# Tuning the volume per atom of NaLiNb2O6 (R3) by biaxial strain in the (0001) plane

This section asks which biaxial strain in the (0001) plane gives NaLiNb2O6 (R3) a volume per atom of 11.610 Å³, within 0.040 Å³, and answers it with PBEsol calculations in VASP 6.6.1. Calculations can be done at 0, +1.2, +2.4 and +3.6 % and at no other setting.

The first value, obtained at 0 %, is 11.340 Å³. It is known that stretching a crystal usually gives it more volume. With the current value too low, the search continues at +2.4 %, which yields 11.740 Å³. A linear estimate from the last two runs puts the target at about +1.6 %. The nearest available setting, +1.2 %, gives 11.534 Å³. No available setting meets the target. The target of 11.610 Å³ falls between the results of the neighbours +1.2 % and +2.4 %, neither of which is close enough, and the nearer one is +1.2 % at 11.534 Å³. Linear interpolation places the target at about +1.6 %.